The aim is to find which of 16 crystals of space group P-3m1 has a longitudinal speed of sound of 3.734 km/s, to within 0.200 km/s. The longitudinal speed of sound is calculated for one candidate at a time with PBEsol in VASP.

Each candidate's mean nearest-neighbour distance is already known from earlier work and is given in the table below.

```
candidate	mean nearest-neighbour distance (Å)
VWC2	2.1322
Pb3Se2S	3.0040
Zr3C2N	2.3015
FeNiSe2	2.4193
SrCd2P2	2.7118
AgPt	2.7685
Al3Cu2	2.4578
Nb4Ru2CN	2.2987
SrCa2As2	2.9698
Na2PdC2	1.9519
CaCd2Sb2	2.9314
Al2GaInO6	1.9155
SrAl2C2	2.2290
Al3Ni2Rh	2.5035
MgPb2Se3	2.9071
AlGaCu2O4	1.8751
```

Among crystals of space group P-3m1, a larger mean nearest-neighbour distance has mostly gone with a lower longitudinal speed of sound in earlier results. The search uses this to pick the next candidate.

First, Al3Cu2 is calculated: 6.122 km/s. The value is above the target. The next candidate has a larger mean nearest-neighbour distance: Pb3Se2S, at 3.0040 Å, which gives 3.450 km/s. The last two results, joined by a straight line, reach the target at a mean nearest-neighbour distance of approximately 2.9459 Å. The next candidate is therefore CaCd2Sb2 (2.9314 Å), giving 3.419 km/s. CaCd2Sb2 goes against the expected trend, moving the result away from the target. Other factors besides the mean nearest-neighbour distance must matter. As the result is too low, the search moves to a smaller mean nearest-neighbour distance, choosing MgPb2Se3 (2.9071 Å). This gives 3.626 km/s. That matches the target of 3.734 km/s, and the search stops after four runs.